Which of 11 films that contain oxygen reaches an ionisation energy of 5.3 eV within 0.2 eV? I address this with HSE06 calculations in VASP, one candidate after another. The structures used here had been relaxed beforehand with PBEsol, a different method. The band gap of each candidate is known from earlier calculations and is listed in the table below.

```
candidate       crystal structure                     film  band gap (eV)
Ca4P2O(100)                I4/mmm                    4.5 Å          1.552
Mg2Cd3O5(001)                   –  12 Å, Mg at the surface          1.804
LuVO4(110)               I4_1/amd                    9.9 Å          4.213
WO3(11-20)                 P6/mmm                   12.3 Å          1.660
TiGeO4(001)                I4_1/a                   10.2 Å          4.140
TaNbO5(010)                    Cm                    9.6 Å          3.533
Hf2Ti2SO7(100)                  –    8 Å, S at the surface          4.311
KSbO2(001)                   C2/c                    4.6 Å          3.334
SiGeN2O(001)                 P2_1                   14.4 Å          4.251
YCuO2(11-20)                 R-3m                    7.0 Å          3.294
TiGe2O6(001)                   C2                   11.6 Å          5.326
```

Among films that contain oxygen, a larger band gap has mostly gone with a higher ionisation energy in earlier results, and I rely on this to choose among the candidates. Ca4P2O(100) is calculated first and gives 3.3 eV. Too low. A crystal with a larger band gap comes next, namely YCuO2(11-20) at 3.294 eV, which gives 4.8 eV. A straight line through the last two results puts the target at a band gap of about 3.875 eV. Of the remaining candidates, TiGeO4(001) (4.140 eV) comes closest and gives 8.3 eV. From a linear estimate based on the last two results, I expect the target near a band gap of 3.415 eV. The nearest remaining candidate is KSbO2(001), at 3.334 eV, which yields 5.3 eV. This crystal is the one sought, as its value is close enough to 5.3 eV to meet the tolerance.